Searching crystals of space group I-4m2 for a specified net spin moment per atom

The task is to find which of 11 crystals of space group I-4m2 has a net spin moment per atom of 0.476 μB, within 0.040 μB. The net spin moment per atom is calculated for one candidate at a time with r2SCAN in VASP 6.6.1.

The table below lists the volume per atom of each candidate, taken from earlier calculations.

| candidate | volume per atom (Å³) |
|---|---|
| SmGa3Cu | 18.6 |
| SrMnCuAs2 | 20.6 |
| TaVO4 | 12.2 |
| TiNbO4 | 12.4 |
| SrMnAuAs2 | 22.1 |
| SmGa3Ag | 20.1 |
| SmGa3Pt | 19.2 |
| CoNi2Ru3Si3 | 13.7 |
| CoNi2Pt3Si3 | 14.4 |
| NbVO4 | 12.2 |
| TiNbSiGeO8 | 10.7 |

The selection relies on a trend seen in earlier results for crystals of space group I-4m2: a larger volume per atom mostly accompanies a larger net spin moment per atom. The search begins with NbVO4, which gives 0.328 μB. The result is too low. The next candidate therefore has a larger volume per atom: CoNi2Ru3Si3, at 13.7 Å³, which gives 0.454 μB. The value is within the tolerance of the target, so this is the crystal that was looked for, and two runs were needed.